Selecting among crystals of space group P4/mmm that contain oxygen by maximum zone-centre phonon frequency without LO shift

The goal is a maximum zone-centre phonon frequency without LO shift of 880 cm⁻¹, within 10 cm⁻¹, and the candidates are 11 crystals of space group P4/mmm that contain oxygen. Calculations with PBEsol in SIESTA are done for one candidate at a time. From earlier calculations, the bulk modulus is already known for each candidate. The values are as follows.

```
candidate,bulk modulus (GPa)
KRu2BiO6,197.5
SnPbSO2,101.3
Ba2ZrTaO6,177.4
LiAgO,86.4
Ba2AlSbO6,149.2
SrCaSn2O6,153.5
CaHfSO2,129.1
Ba2TaAlO6,171.2
Li6BrClO2,54.6
SrSn2PbO6,150.6
CrWO6,236.2
```

Among crystals of space group P4/mmm that contain oxygen, a higher bulk modulus has mostly gone together with a higher maximum zone-centre phonon frequency without LO shift in earlier results, and the search uses this to choose the next candidate.

Starting with Ba2TaAlO6, the calculated maximum zone-centre phonon frequency without LO shift is 711 cm⁻¹. That is too low. A candidate with a higher bulk modulus is needed, so CrWO6 (236.2 GPa) comes next and gives 885 cm⁻¹. With this result, the search for a crystal near 880 cm⁻¹ is complete.